Which share of Mn replaced by Re brings the bulk modulus of Mn3CdGe2 (P6/mmm) to 141.13 GPa? We accept results within 3.00 GPa. Each run is done with MACE at the MACE-MPA-0 level. The list of possible settings is fixed: 33.3, 50, 83.3 and 100 %. Runs at other settings are not possible.

The search begins at 83.3 %, with a result of 135.52 GPa. This is too low. One run does not show which way to go, so we try 50 % next. It gives 114.93 GPa. From a linear estimate, the target lies at about 92 %. We pick 100 %, the nearest available setting, and get 151.18 GPa. No setting reaches the target of 141.13 GPa. The results for 83.3 % and 100 % lie on either side of it. Neither is within the tolerance. The closest is 83.3 %, with 135.52 GPa. A straight line between the two results reaches the target at about 89 %.